I wanted to find out which of 8 crystals of space group Fd-3m that contain carbon had a formation energy of −0.77 eV/atom, within 0.01 eV/atom. The candidates were calculated one at a time with PBEsol in the unnamed code.

Earlier calculations had given the mean nearest-neighbour distance for each candidate, as shown in the following table.

| candidate | mean nearest-neighbour distance (Å) |
|---|---|
| ScTaC2 | 2.23 |
| Sc2C | 2.27 |
| Ta2C | 2.17 |
| Nb2C | 2.17 |
| Ti2C | 2.09 |
| Si2C | 2.04 |
| V2C | 1.99 |
| Zr2C | 2.28 |

Earlier results showed a trend for crystals of space group Fd-3m that contain carbon: those with a larger mean nearest-neighbour distance mostly had a lower formation energy. This guided which candidate was tried.

The first candidate was Ta2C, with a calculated formation energy of −0.51 eV/atom. Since the result was above the target, I moved to a larger mean nearest-neighbour distance and took ScTaC2 (2.23 Å). This gave −0.77 eV/atom. This was the crystal that was being looked for, so the search ended.